At which pressure does the lattice parameter c of MgCdSn2O6 (R3) come to 14.413 Å, within 0.040 Å? This is determined from PBE calculations carried out in VASP. The available runs are restricted to 0, 4, 8 and 16 GPa, and no intermediate settings can be computed.

The initial run is made at 0 GPa and yields 14.646 Å. The current value is too high. It is known that pressure usually shortens the lattice parameters. The search therefore moves to 4 GPa, which yields 14.419 Å. The result is within the tolerance, so the search is complete after two runs.